Calculations with PBE+SOC in the unnamed plane-wave code are used to establish the biaxial strain in its plane that gives Sc2TeSe2 (single layer) a mean nearest-neighbour distance of 2.75 Å, to within 0.01 Å. No settings other than 0, +1.2, +2.4 and +3.6 % are available for runs.

At 0 %, a value of 2.71 Å is obtained.

The current value being too low, the next setting is taken on the side indicated by the fact that stretching a crystal usually moves its atoms apart. At +1.2 %, 2.72 Å is found.

The direction is correct, but a larger step is needed. At +3.6 %, a value of 2.75 Å is found.

With this result inside the tolerance, the search is complete after three runs.